The task is to find, among 12 crystals of space group Ima2, one whose Debye temperature is 396 K, within 20 K. Candidates are calculated one after another with PET-OMat-S in UPET 0.3.1.

The table below lists the volume per atom for each candidate, taken from earlier calculations.

```
candidate   volume per atom (Å³)
CoNiB                        8.7
Al2PN                       15.2
NbCoMo                      14.8
Li2AlGaGe2                  18.3
HfNbSi                      17.5
InCuSe2                     25.3
Al3GaSbAs3                  25.2
CdHgSeS                     28.4
FeCoB                        8.9
AlGaBiP                     26.7
InBAsP                      19.4
FeNiB                        8.9
```

Earlier results for crystals of space group Ima2 point to a trend. A larger volume per atom mostly comes with a lower Debye temperature, so we pick candidates accordingly.

Candidate one: InCuSe2. Result: 217 K. Because the result is too low, HfNbSi is calculated next. Its volume per atom of 17.5 Å³ is smaller, and it yields 396 K. This crystal meets the target, and the search ends after two runs.